Using PBEsol in VASP, candidates among 12 crystals that contain cadmium are calculated one by one until one has a volume per atom within 0.7 Å³ of 28.0 Å³. Known in advance is the mean atomic mass of every candidate:

| candidate | structure | mean atomic mass (u) |
|---|---|---|
| LaYCd4Co4As4 | Pm | 86.6 |
| AlCd2AuSe4 | I-42m | 95.6 |
| ZnCd3Se4 | Pm | 89.8 |
| CdCuAg | Imma | 94.6 |
| MgZn3Cd2S6 | P31m | 53.1 |
| Cd2B2O5 | P-1 | 36.3 |
| Zn3CdTe4 | Pmm2 | 102.4 |
| TiCdCu2Te4 | I-42m | 99.7 |
| MnInCdCu | P4mm | 86.4 |
| Mg3CdTe2Se2 | Pmmm | 74.8 |
| Mg3Zn2CdS6 | P3m1 | 42.4 |
| CdCuO2 | P-4m2 | 52.0 |

Guide for the choice: in earlier results for crystals that contain cadmium, the volume per atom is mostly larger where the mean atomic mass is higher.

The first candidate is CdCuAg, with a volume per atom of 16.4 Å³.

Too low. Next is Zn3CdTe4, chosen for its higher mean atomic mass of 102.4 u, and it gives 29.4 Å³.

By a linear estimate from the last two results, the target lies at a mean atomic mass near 101.6 u. Closest among the rest is TiCdCu2Te4, at 99.7 u, which gives 28.1 Å³.

Here the crystal meets the target of 28.0 Å³, and no further candidates need checking.